To find a crystal among 10 crystals of three elements with a maximum zone-centre phonon frequency without LO shift of 298.6 cm⁻¹ to within 20.0 cm⁻¹, sequential PET-OMAD-S calculations were carried out in UPET. Earlier calculations had provided the mean nearest-neighbour distance for every candidate, as summarised in the following table.

\begin{tabular}{lrr}
\hline
candidate & structure & mean nearest-neighbour distance (Å) \\
\hline
Ti2TaRu3 & Cmmm & 2.661 \\
MgPb2S3 & Pmn2\_1 & 2.655 \\
ScNbGa4 & F222 & 2.644 \\
ZrGeO4 & I-4m2 & 1.929 \\
In6AsP5 & Pm & 2.551 \\
Hf3Sn3N8 & R-3m & 2.114 \\
LiCd2Ru & Heusler & 2.762 \\
TaNbC2 & R-3m & 2.217 \\
Al6Sb5As & Pm & 2.597 \\
Sc7GaN8 & P-6m2 & 2.116 \\
\hline
\end{tabular}

Candidates were chosen according to earlier findings for crystals of three elements, in which a larger mean nearest-neighbour distance mostly accompanied a lower maximum zone-centre phonon frequency without LO shift.

We began with TaNbC2, which gave 680.0 cm⁻¹.

This result was too high, so a crystal with a larger mean nearest-neighbour distance was taken next: Ti2TaRu3, with 2.661 Å, gave 310.3 cm⁻¹.

The result met the target of 298.6 cm⁻¹ within the tolerance, and this crystal was taken as the one sought.